# Identifying a crystal of suitable bulk modulus among crystals of space group P-3m1

To find a bulk modulus of 158.14 GPa within 8.00 GPa among 13 crystals of space group P-3m1, the candidates are calculated one by one with PET-MAD-S 1.6 in UPET.

Earlier calculations provide the volume per atom for all candidates. These values are collected below.

| candidate | volume per atom (Å³) |
|---|---|
| La3Cd2Hg | 29.94 |
| Rb4VGaF12 | 16.45 |
| Ba3TiSn2O9 | 13.65 |
| P3Se2S | 18.01 |
| GeSn2Te2Se | 28.80 |
| Zr2HfN3 | 12.00 |
| Li2AgHF2 | 10.07 |
| Cs2TiWCl6 | 26.64 |
| Sc2AlN3 | 10.26 |
| ScInN2 | 11.91 |
| Cs2TiWI6 | 37.19 |
| Hf2MoN3 | 11.14 |
| Cu9Au2Pt | 12.88 |

Within crystals of space group P-3m1, earlier results link a larger volume per atom to a smaller value of bulk modulus in most cases. The candidates are chosen accordingly.

1. The calculation for Hf2MoN3, taken first, yields 243.81 GPa.
2. To bring the value down, the next candidate is P3Se2S, with a larger volume per atom of 18.01 Å³. Its result is 85.05 GPa.
3. The last two results, joined by a straight line, point to a volume per atom of about 14.85 Å³. Ba3TiSn2O9, with 13.65 Å³, is the closest remaining candidate and gives 159.76 GPa.

This is the crystal that was looked for, and the search ends.